For Fe3Co2Cu7 (P-4m2), the pressure is varied until the lattice parameter a is 3.6335 Å within 0.0060 Å. All runs use MACE-MPA-0 in MACE 0.3.16. The available settings are limited to 0, 4, 8 and 16 GPa.

At 0 GPa the result is 3.6659 Å. So far the result is too high, and because pressure usually shortens the lattice parameters, the search moves to 4 GPa: 3.6330 Å. That is close enough to the target, so the search stops here. Interpolation between the runs puts exactly 3.6335 Å at about 3.94 GPa.